PET-OMAD-S calculations with UPET 0.3.1 locate the thickness of a film with (100) faces giving PtSi (Pnma) a mean nearest-neighbour distance of 2.3932 Å (tolerance 0.0006 Å). Calculations are available only at 8.4, 11.2, 14 and 16.8 Å.

The first run, at 16.8 Å, gives 2.3983 Å.

The opening run at an extreme setting came out too high, which leaves settings on one side only. At 11.2 Å, the value is 2.3932 Å.

This satisfies the tolerance, and the search is complete after two runs.